Screening of films with (110) faces for a target ionisation energy

Among 14 films with (110) faces, a crystal with an ionisation energy of 8.68 eV (tolerance 0.10 eV) is sought. Candidates are calculated one after the other with HSE06 using the unnamed code. Earlier calculations have given the mean nearest-neighbour distance for every candidate. These values are collected below.

\begin{tabular}{lrrr}
\hline
candidate & crystal structure & film & mean nearest-neighbour distance (Å) \\
\hline
MgZnTe2(110) & I-42d & 20.0 Å & 2.68 \\
Ga2GeTe(110) & I-42d & 16.8 Å & 2.52 \\
GaAlSb2(110) & I-42d & 4.3 Å & 2.61 \\
SnO2(110) & Pbcn & 3.7 Å & 1.96 \\
YTaO4(110) & C2/c & 9.5 Å & 1.95 \\
Mg2V2O7(110) & C2/m & 10.1 Å & 1.75 \\
NiMoO4(110) & Cmcm & 9.4 Å & 1.79 \\
Ti3Pb2O8(110) & C2/m & 16.0 Å & 1.95 \\
Mn2As2O7(110) & C2/m & 5.2 Å & 1.75 \\
CuBSe2(110) & I-42d & 5.6 Å & 2.08 \\
La2SeNF(110) & C2/m & 11.4 Å & 2.45 \\
ZnBeTe2(110) & I-42d & 4.1 Å & 2.41 \\
TiO2(110) & Pbcn & 3.5 Å & 1.78 \\
AlWO4(110) & C2/m & 14.5 Å & 1.87 \\
\hline
\end{tabular}

For films with (110) faces, a lower ionisation energy has mostly been found together with a larger mean nearest-neighbour distance in earlier results, and candidates are chosen on this basis.

Starting with AlWO4(110), the result is 6.12 eV.

Since the result is too low, a smaller mean nearest-neighbour distance is required. The candidate Mg2V2O7(110) (1.75 Å) gives 8.64 eV.

The crystal looked for is thus identified, its result matching the target of 8.68 eV.